# Finding the biaxial strain in the (010) plane that gives TaNbAl2O8 (Cm) a set density

The density of TaNbAl2O8 (Cm) depends on the biaxial strain in the (010) plane. We look for the setting that gives 5.05 g/cm³, within 0.02 g/cm³. Each run uses PBE in GPAW 26.7.0. Our data set gives results at -2.4, -1.2, 0, +1.2 and +2.4 % only.

The search starts at +1.2 %, with a result of 5.14 g/cm³.

Physics points the way here: stretching a crystal usually lowers its density. With the value too high, we pick +2.4 %. The result is 5.06 g/cm³.

That is close enough to 5.05 g/cm³, and we stop here after two runs.